We search 11 crystals that contain cadmium for a band gap of 3.083 eV, within 0.100 eV. The calculations use HSE06 in VASP 6.6.1. One candidate is done at a time. The atomic positions and cells were relaxed with PBEsol before this step.

The table gives the mean atomic mass, known for all candidates.

\begin{tabular}{lrr}
\hline
candidate & structure & mean atomic mass (u) \\
\hline
ZnCdHgSe3 & P3m1 & 103 \\
CdSiH2O4 & Pm & 26 \\
Zn3Cd3Te2Se3S & Cm & 88 \\
CdPbS2 & R-3m & 96 \\
Cd4GeS6 & Cc & 65 \\
ZnCdRh4O8 & F-43m & 51 \\
Zn2CdP2 & P-42m & 61 \\
Cd3TeSe2 & I4/mmm & 104 \\
Cd5HgTe5Se & Cm & 123 \\
MgCdS2 & P3m1 & 50 \\
ZnCd3Se2S2 & Cm & 78 \\
\hline
\end{tabular}

Earlier data on crystals that contain cadmium help here. Those with a higher mean atomic mass tend to have a smaller band gap. So the mean atomic mass points to the next candidate.

First candidate: Zn3Cd3Te2Se3S, giving 1.949 eV.

Since the result is too low, the next candidate has a lower mean atomic mass. This is Zn2CdP2, with 61 u. Its result: 0.000 eV.

For Zn2CdP2 the value went the wrong way. The rule of thumb failed here. The mean atomic mass is not the only factor. The search continues. Since the result is too low, the next candidate has a lower mean atomic mass. This is CdSiH2O4, with 26 u. Its result: 4.055 eV.

The result is above the target. So the next pick is MgCdS2, with a higher mean atomic mass of 50 u. It gives 3.115 eV.

That is close enough to 3.083 eV. This crystal is the answer.